The question is which of 14 crystals that contain bromine has an effective electron mass of 0.29 mₑ, within 0.01 mₑ. The effective electron mass is calculated for one candidate at a time with PBEsol in GPAW 26.7.0.

Values of the minimum direct gap from earlier calculations are available for all candidates and are collected below.

```
candidate               minimum direct gap (eV)
Cs2SnPbBr5Cl (Amm2)                        0.75
Cs2In2Br3Cl3 (Fmm2)                        1.48
CsCdBr3 (P6_3/mmc)                         2.85
Rb6BrCl5 (Cmmm)                            4.42
CsAuBr2Cl (Cm)                             0.33
Li2CuBr3 (P-3m1)                           2.00
Cs2HgBr4 (P2_1)                            2.40
Na2AgSbBr6 (Fm-3m)                         1.83
Ag5Br2Cl3 (Immm)                           0.71
Cs2CdSnBr2Cl4 (I4/mmm)                     2.24
K5Br2Cl3 (Immm)                            4.58
Cs2Ca2BrCl5 (Cmmm)                         5.04
CsGeI2Br (Pmm2)                            0.52
Rb2Ca2BrCl5 (Cmmm)                         4.65
```

Earlier results show a trend for crystals that contain bromine: those with a larger minimum direct gap mostly have a larger effective electron mass. Candidates are chosen with this in mind. The first calculation concerns Cs2In2Br3Cl3. Its effective electron mass comes out at 0.25 mₑ. Because the result lies below the target, the choice falls on a crystal with a larger minimum direct gap, namely Cs2CdSnBr2Cl4 (2.24 eV). The calculated value is 0.29 mₑ. With this result inside the tolerance, the search identifies this crystal as the one sought.